To find which of 14 films that contain nitrogen comes within 0.1 eV of an ionisation energy of 6.3 eV, I ran PBE in VASP for one candidate at a time. Earlier calculations already give the mean nearest-neighbour distance of every candidate. They are listed below.

| candidate | crystal structure | film | mean nearest-neighbour distance (Å) |
|---|---|---|---|
| ScAl2GaN4(010) | Cm | 8.1 Å | 1.891 |
| YScN2(100) | – | 8 Å, Y at the surface | 2.197 |
| BN(10-10) | wurtzite | 8.8 Å | 1.503 |
| ScInN2(010) | C2/m | 6.5 Å | 2.136 |
| Mg3PN(100) | Pnma | 11.8 Å | 2.181 |
| MgSiN2(11-20) | R3m | 6.2 Å | 1.767 |
| Al2GaInN4(010) | Cm | 6.5 Å | 1.885 |
| ZnSiN2(11-20) | R-3m | 8.5 Å | 1.854 |
| Al2BN3(100) | Cmc2_1 | 13.4 Å | 1.695 |
| InN(10-10) | wurtzite | 15.5 Å | 2.145 |
| Ta3N5(001) | Cmcm | 15.5 Å | 1.978 |
| Al3GaIn2N6(10-10) | P31m | 9.9 Å | 1.917 |
| Ga3AlN4(11-20) | P3m1 | 4.8 Å | 1.871 |
| LiPN2(110) | I-42d | 4.8 Å | 1.690 |

For films that contain nitrogen, earlier results show a lower ionisation energy mostly in those with a larger mean nearest-neighbour distance. The search follows this.

Mg3PN(100) comes first. The calculation gives 3.4 eV.

The result is below the target, so I took BN(10-10), with a smaller mean nearest-neighbour distance of 1.503 Å. It gives 6.3 eV.

This is the crystal I was looking for, so the search ends here.